### Which of the films with (11-20) faces has the surface energy we want?

The search here runs through 9 films with (11-20) faces, looking for a surface energy of 3.194 J/m² within 0.100 J/m². Each candidate is calculated in turn with r2SCAN, using VASP. As a starting point, here is the mean nearest-neighbour distance of each candidate from earlier calculations.

```
candidate,crystal structure,film,mean nearest-neighbour distance (Å)
InP(11-20),wurtzite,6.3 Å,2.53
AlB2(11-20),P6/mmm,6.0 Å,1.90
MgCdTe2(11-20),R3m,9.2 Å,2.76
Nb2C(11-20),CdI2 type,7.8 Å,2.12
TaSi2C3(11-20),P3m1,7.0 Å,1.79
TaNbC(11-20),P3m1,7.8 Å,2.12
GaInP2(11-20),P3m1,10.0 Å,2.39
Sc3AlN4(11-20),R-3m,4.7 Å,2.06
AlIn2SbP2(11-20),P-3m1,7.6 Å,2.55
```

Earlier results for films with (11-20) faces show that those with a larger mean nearest-neighbour distance mostly have a lower surface energy, which helps guide the choice.

A calculation for MgCdTe2(11-20) opens the search and yields 0.323 J/m². To bring the value up, a crystal with a smaller mean nearest-neighbour distance is chosen: Sc3AlN4(11-20), at 2.06 Å. It gives 3.175 J/m². This crystal fits, and the search ends here.